The aim is to find, among 13 crystals of space group Cm that contain oxygen, one with a maximum atomic spin moment of 4.070 μB, within 0.100 μB. Candidates are calculated one by one with PBE in Quantum ESPRESSO.

The table lists the volume per atom of each candidate, taken from earlier calculations.

| candidate | volume per atom (Å³) |
|---|---|
| VMn2PO7 | 12.11 |
| MnFeSb2O6 | 13.58 |
| MnH4BrClO2 | 15.26 |
| CoH4BrClO2 | 14.34 |
| NiH4BrClO2 | 13.74 |
| MgMnSeO | 15.39 |
| TiVO4 | 11.87 |
| MgZn2Cd2CoO6 | 13.64 |
| MgCd2Co3O6 | 13.37 |
| MgCuO2 | 12.05 |
| Al3In2CuO8 | 11.39 |
| MnCoSO | 13.75 |
| MgZnCd2Co2O6 | 13.57 |

In earlier results for crystals of space group Cm that contain oxygen, volume per atom and maximum atomic spin moment mostly rise together. A candidate with a larger volume per atom is therefore expected to have a larger maximum atomic spin moment.

First: VMn2PO7. Result: 3.900 μB.

Since the value is too low, MgCd2Co3O6 is tried next for its larger volume per atom of 13.37 Å³. It gives 2.421 μB.

MgCd2Co3O6 goes against the rule of thumb: its result lies further from the target. The volume per atom alone does not decide. The search goes on. Since the value is too low, MnH4BrClO2 is tried next for its larger volume per atom of 15.26 Å³. It gives 4.114 μB.

This is the crystal that was looked for, so the search ends.